### A screen of crystals of space group Pnma for a chosen band gap

Here the aim was a band gap of 3.1 eV, within 0.3 eV, among 13 crystals of space group Pnma. Each candidate was calculated in turn at the HSE06@PBE level in GPAW 26.7.0. Structural relaxation had been carried out beforehand with PBEsol. Each candidate's mean atomic mass, known in advance, appears in the table below.

```
candidate  mean atomic mass (u)
Li2HClO                   13.27
CaSi2                     32.08
SnSO4                     35.79
BaCO3                     39.47
KClO4                     23.09
LiInTe                    83.12
K2Te3                     92.20
SrSnS3                    60.50
YAlO3                     32.78
SrH2                      29.88
MgGeO3                    28.99
BaI2                     130.38
CsCSN                     47.75
```

Earlier results for crystals of space group Pnma show that those with a higher mean atomic mass mostly have a smaller band gap, and this trend guided the choice of candidates.

The first candidate, CaSi2, gives a band gap of 0.5 eV.

Next, KClO4 was chosen for its lower mean atomic mass of 23.09 u, since the previous value was too low. It yields 7.9 eV.

Following the linear estimate of about 28.92 u for the mean atomic mass, the next candidate was MgGeO3 (28.99 u), which yields 4.6 eV.

Being too high, the value calls for a higher mean atomic mass. For SrH2, with 29.88 u, the result is 4.1 eV.

With the results in hand and the search rule applied, the wanted crystal is expected to have a mean atomic mass between 29.88 u and 32.08 u. Among the candidates not yet tried, none lies in that range, and the search therefore ends here. The closest value was found for SrH2, namely 4.1 eV.